We want the thickness of a film with (11-20) faces at which LiCuS (P6_3/mmc) has an ionisation energy of 4.2 eV, to within 0.1 eV, and we find it with PBE calculations in SIESTA 5.4.2. Runs are possible at 3.9, 5.8, 7.8 and 9.7 Å, and at no other settings.

The search opens at 9.7 Å, with a result of 5.6 eV. The opening run sat at one end of the range of settings, and its value was too high. With only one direction left to explore, we move to 5.8 Å, which produces 5.4 eV.

That step went the right way but not far enough, so the next run is at 3.9 Å, further on. It gives 4.2 eV. So 3.9 Å is the answer, giving 4.2 eV against a target of 4.2 eV. It took three runs in all.